Longitudinal speed of sound across crystals that contain selenium: locating a target value

Which of 11 crystals that contain selenium reaches a longitudinal speed of sound of 4.62 km/s, to within 0.05 km/s? Candidates are calculated in turn with PBEsol in the unnamed plane-wave code.

Each candidate comes with a known mean atomic mass, listed here.

| candidate | structure | mean atomic mass (u) |
|---|---|---|
| MgGeSe3 | R-3 | 66.8 |
| Zn3Hg2SeS4 | R3m | 80.5 |
| YBiSeO2 | Cmcm | 81.8 |
| Ga2CuPSeS | C222_1 | 57.5 |
| ZnCd5Te4Se2 | P3m1 | 108.0 |
| Cu2GeSe2S | Imm2 | 65.0 |
| Li2HgSiSe4 | I-42m | 69.8 |
| Ge2SnPbSe4 | P4/mmm | 98.4 |
| MgPbSeS | P4/mmm | 85.6 |
| BaYSe2F | P4/mmm | 80.6 |
| InCdAgSe3 | Cm | 95.3 |

For crystals that contain selenium, earlier results link a higher mean atomic mass with a lower longitudinal speed of sound in most cases, which indicates where to look next.

The first candidate is ZnCd5Te4Se2, with a longitudinal speed of sound of 3.36 km/s. A value that is too low calls for a lower mean atomic mass, so Li2HgSiSe4, whose mean atomic mass is 69.8 u, is calculated next, giving 3.38 km/s. With the result below the target, the search moves to a lower mean atomic mass and takes Ga2CuPSeS (57.5 u), which gives 5.25 km/s. Following a straight line through the two latest results, the target lies at a mean atomic mass near 61.6 u, so Cu2GeSe2S (65.0 u), the nearest remaining candidate, is tried and gives 4.59 km/s. This is the crystal that matches 4.62 km/s, found after four runs.